Candidates are drawn from 10 crystals that contain arsenic, and for each in turn the effective hole mass is calculated with SCAN in VASP. The aim is a value of 0.29 mₑ, within 0.04 mₑ. Before these calculations, the structures were relaxed with r2SCAN. Values of the band gap from earlier calculations are given for each candidate in the table below.

```json
[
  {"candidate": "AlIn5As3P3", "structure": "P3m1", "band gap (eV)": 0.65},
  {"candidate": "GaIn4AsP4", "structure": "R3m", "band gap (eV)": 0.37},
  {"candidate": "Al4As3P", "structure": "Pmm2", "band gap (eV)": 1.61},
  {"candidate": "Al3Ga3SbAs3P2", "structure": "Cm", "band gap (eV)": 0.93},
  {"candidate": "AlGa5In2As8", "structure": "Cm", "band gap (eV)": 0.30},
  {"candidate": "K2SnAs2", "structure": "Ibam", "band gap (eV)": 1.24},
  {"candidate": "Al5GaSbAs3P2", "structure": "Cm", "band gap (eV)": 1.16},
  {"candidate": "AlIn4As3P2", "structure": "R3m", "band gap (eV)": 0.45},
  {"candidate": "In7As2P5", "structure": "C2", "band gap (eV)": 0.62},
  {"candidate": "Cs2SnAs2", "structure": "Ibam", "band gap (eV)": 1.18}
]
```

The choice is guided by earlier results for crystals that contain arsenic, in which a larger band gap is mostly accompanied by a larger effective hole mass.

1. GaIn4AsP4 is taken first. Its effective hole mass is 0.14 mₑ.
2. The result falls short of the target. The next candidate is therefore AlIn4As3P2, whose band gap is larger at 0.45 eV, and it yields 0.10 mₑ.
3. AlIn4As3P2 does not follow the expected tendency: its result moves away from the target, so factors other than the band gap play a part. With the result below the target, AlIn5As3P3 follows, having a band gap of 0.65 eV, which is larger. Its result is 0.13 mₑ.
4. The value lies below the target, so Al5GaSbAs3P2, whose band gap of 1.16 eV is larger, is calculated next, giving 0.30 mₑ.

As the value meets the target of 0.29 mₑ within the tolerance, the search ends with this crystal.